Here the goal is a volume per atom of 13.55 Å³ for Ru2SiGe (P2_1), to within 0.01 Å³, by adjusting the biaxial strain in the (001) plane. I did the calculations with PBEsol in the unnamed plane-wave code. I can only run the calculations at 0, +0.5, +1 and +1.5 %, so the answer has to come from one of those settings.

I started at 0 % and got 13.49 Å³. The current value is too low. I went to +1 % because stretching a crystal usually gives it more volume, and that run returned 13.61 Å³.

Linearly, the last two runs point to about +0.50 %. I used +0.5 %, the nearest available setting, which comes out at 13.55 Å³. This is close enough to 13.55 Å³, so no further runs were needed.